Task: find which of 15 crystals of three elements has a band gap of 5.3 eV, within 0.2 eV. The band gap is calculated for one candidate at a time with r2SCAN in the unnamed code.

Candidates and their known mean atomic mass:

<table>
<tr><th>candidate</th><th>structure</th><th>mean atomic mass (u)</th></tr>
<tr><td>CaCd3F8</td><td>Cmmm</td><td>44.1</td></tr>
<tr><td>BaNaBr3</td><td>cubic perovskite</td><td>80.0</td></tr>
<tr><td>AlB2P3</td><td>P3m1</td><td>23.6</td></tr>
<tr><td>RbAg3Se2</td><td>C2/m</td><td>94.5</td></tr>
<tr><td>CdGeAs2</td><td>chalcopyrite</td><td>83.7</td></tr>
<tr><td>MgO2H2</td><td>P-3m1</td><td>11.7</td></tr>
<tr><td>BaHfS3</td><td>Pnma</td><td>82.4</td></tr>
<tr><td>H4NF</td><td>P6_3mc</td><td>6.2</td></tr>
<tr><td>YGa3N4</td><td>P3m1</td><td>44.3</td></tr>
<tr><td>GaAl3N4</td><td>Pmm2</td><td>25.8</td></tr>
<tr><td>CaHBr</td><td>P4/nmm</td><td>40.3</td></tr>
<tr><td>Rb2NiO2</td><td>I4/mmm</td><td>52.3</td></tr>
<tr><td>MgIn2N2</td><td>R-3m</td><td>56.4</td></tr>
<tr><td>Ga3InP4</td><td>P-43m</td><td>56.0</td></tr>
<tr><td>BaZn2As2</td><td>I4/mmm</td><td>83.6</td></tr>
</table>

For crystals of three elements, the band gap is mostly smaller where the mean atomic mass is higher, according to earlier results. The next candidate is chosen on this basis. The search starts with CdGeAs2, whose band gap comes out as 0.1 eV. Next, with a lower mean atomic mass: MgO2H2 (11.7 u), giving 5.2 eV. The crystal therefore meets the target 5.3 eV, which completes the search.